Using PET-MAD-S 1.6 in UPET 0.3.1, we search for the biaxial strain in the (010) plane at which the volume per atom of SiGe (Cm) equals 21.1 Å³ within 0.1 Å³. Calculations can be run at -3, -2, -1 and 0 % and at no other settings.

Starting at 0 % gives 21.4 Å³. The value so far is too high. Since stretching a crystal usually gives it more volume, the next run used -1 %, which gave 21.1 Å³. That lies within tolerance of the target of 21.1 Å³. The search ends after two runs.